# Adjustment of biaxial strain in the (001) plane to reach a set volume per atom for AlCuSiSe4 (I-4)

This search determined the biaxial strain in the (001) plane at which the volume per atom of AlCuSiSe4 (I-4) equalled 23.223 Å³ within 0.080 Å³, using PET-OMat-S in UPET 0.3.1. Only the settings -3, -1.5, 0, +1.5 and +3 % were open to calculation.

At -3 %, the starting point, the result was 22.487 Å³.

The value so far was too low. Since stretching a crystal usually gives it more volume, the next run used 0 %, which gave 23.265 Å³.

With this value inside the tolerance, the search was complete after two runs.

Interpolation between the runs placed the exact value of 23.223 Å³ at roughly -0.16 %.